Using LDA in SIESTA, we look for the strain along [010] under uniaxial stress at which the volume per atom of MoP2 (C2/m) equals 14.004 Å³ to within 0.020 Å³. For this question the available settings are -2, -1, 0, +1 and +2 %. Intermediate values cannot be run.

We start at +1 % and obtain 14.300 Å³. The result so far is too high, and stretching a crystal usually gives it more volume. On that basis the search continues with -1 %, which returns 14.111 Å³. Drawing a straight line through the last two results, we expect the target at about -2.1 %. The nearest setting we can use is -2 %, and it gives 14.016 Å³. Since this is within the tolerance, we stop here.